### BN (P-6m2): setting the elastic constant C12 by way of the pressure

The question here is at which pressure the elastic constant C12 of BN (P-6m2) reaches 222.27 GPa, within 2.00 GPa, and we answer it with rev-vdW-DF2 calculations in Quantum ESPRESSO 7.5. What we have to work with is a fixed set of settings, namely 0, 1.5, 3 and 6 GPa.

Beginning at 0 GPa, the result is 199.59 GPa. An extreme setting was tried first, and its value is too low. The search therefore moves to the remaining side, starting with 3 GPa, which yields 223.63 GPa. This lands close enough to 222.27 GPa, so we are done after two runs.